# Screening crystals that contain lead for a target minimum direct gap

Target: a minimum direct gap of 0.999 eV, within 0.200 eV, among 12 crystals that contain lead. Calculations run one candidate at a time, with GLLB-SC in GPAW. Structures were relaxed beforehand with rev-vdW-DF2.

The table gives the mean atomic mass of each candidate, known in advance.

| candidate | structure | mean atomic mass (u) |
|---|---|---|
| Pb4TeSe2S | Pmm2 | 143.3 |
| MgPbF4 | Pmn2_1 | 51.2 |
| CdPbI4 | P2/m | 137.9 |
| SnPb3O4 | P4mm | 100.5 |
| ZnPbS2 | R3m | 84.2 |
| CdPbBr4 | P2/m | 106.5 |
| CdPbSe2 | R3m | 119.4 |
| ZnPb2F6 | Immm | 66.0 |
| Pb2AsI | Amm2 | 154.1 |
| Pb4Se3S | Pmm2 | 137.2 |
| PbIBr | R3m | 138.0 |
| PbZrO3 | P4mm | 69.3 |

In crystals that contain lead, mean atomic mass is a useful guide, since earlier results mostly pair a higher mean atomic mass with a smaller minimum direct gap.

The first candidate is Pb4TeSe2S. Its minimum direct gap comes out as 0.610 eV. To raise the result, the next crystal has a lower mean atomic mass: Pb4Se3S, at 137.2 u. Its calculation gives 0.943 eV. That matches the target of 0.999 eV within the tolerance. Search done after two runs.